We looked for the biaxial strain in the (001) plane at which the in-plane stress of Li2S (antifluorite) comes to 1.66 GPa, allowing a tolerance of 0.20 GPa. Each run used WC in SIESTA. Bear in mind that we can only look at -2, -1, +1 and +2 %, since those are the settings for which runs can be done here.

At +1 %, the starting point, the result is 0.90 GPa.

The value so far is too low. Since more stretching needs more tensile stress, the next setting to try is +2 %, which gives 1.76 GPa.

At +2 % the result is 1.76 GPa, close enough to 1.66 GPa. The search took two runs.